The question here is which of 11 crystals of space group Cm has a minimum optical phonon frequency of 73 cm⁻¹, within 4 cm⁻¹. The minimum optical phonon frequency is calculated with PET-OMAD-S in UPET, one candidate at a time.

The candidates and their known mean atomic mass are these:

```
candidate     mean atomic mass (u)
B5SbP6                          30
Al2In6AsN7                      57
Ga3In3Sb4As2                    99
W2MoSi4Ge2                      80
Sc2Al3Ga2N7                     29
GaIn4BAs6                       82
In6AsP5                         77
Si3Ge11                         63
MgHg3Se2S2                     106
GaIn4BSb6                      106
Si3Ge3Pb2                       90
```

Earlier results for crystals of space group Cm show that those with a higher mean atomic mass mostly have a lower minimum optical phonon frequency. This guides the choice of the next candidate. We begin with Al2In6AsN7, which gives 38 cm⁻¹. The result is too low. Following the rule of thumb, we pick B5SbP6, which has a lower mean atomic mass of 30 u, and obtain 72 cm⁻¹. This crystal is the one we were looking for, found after two runs.